Screening bulk moduli of crystals that contain lanthanum

Goal: find, among 10 crystals that contain lanthanum, a crystal whose bulk modulus is 75 GPa within 3 GPa. Calculations use SevenNet-0 in SevenNet 0.13.0, one candidate at a time. From earlier runs, the mean nearest-neighbour distance of each candidate is as follows.

| candidate | structure | mean nearest-neighbour distance (Å) |
|---|---|---|
| La4SeSO4 | P2/m | 2.54 |
| La2BC3 | Amm2 | 1.77 |
| LaCdNiSi | Cmmm | 2.58 |
| LaCe2O3 | P-3m1 | 2.50 |
| LaLuSn6 | P4/mmm | 3.31 |
| LaCeCu2Sn2 | P-6m2 | 2.85 |
| LaScIn2O6 | R3 | 2.15 |
| La3Y3TaNbO14 | P1 | 2.13 |
| La2AlGaO6 | R-3 | 2.04 |
| La2AlBiO6 | R-3 | 2.09 |

Within crystals that contain lanthanum, earlier results mostly pair a larger mean nearest-neighbour distance with a lower bulk modulus. The selection follows this.

1. A first calculation on La2AlGaO6 returns 167 GPa.
2. With the value too high, LaLuSn6 comes next for its larger mean nearest-neighbour distance of 3.31 Å, and it gives 56 GPa.
3. Below target, so the next pick is LaCdNiSi, whose mean nearest-neighbour distance, 2.58 Å, is smaller. Result: 77 GPa.

Close enough to 75 GPa. This crystal is the one, found after three runs.